### Matching the volume per atom of Cd2Sn2SeS3 (Cm) to a target value through the pressure

Calculations with PBEsol in GPAW are used to find the pressure at which Cd2Sn2SeS3 (Cm) has a volume per atom of 20.68 Å³, to within 0.08 Å³. Calculations are available for 0, 2, 4 and 6 GPa only.

The search is started at 0 GPa, which gives 22.40 Å³. It is known that pressure lowers the volume per atom. As the current value is too high, 2 GPa is run next and gives 21.76 Å³. A straight line through the last two runs reaches the target at about 5.4 GPa. The nearest available setting, 6 GPa, gives 20.72 Å³. This result lies within the tolerance, so no further runs are made.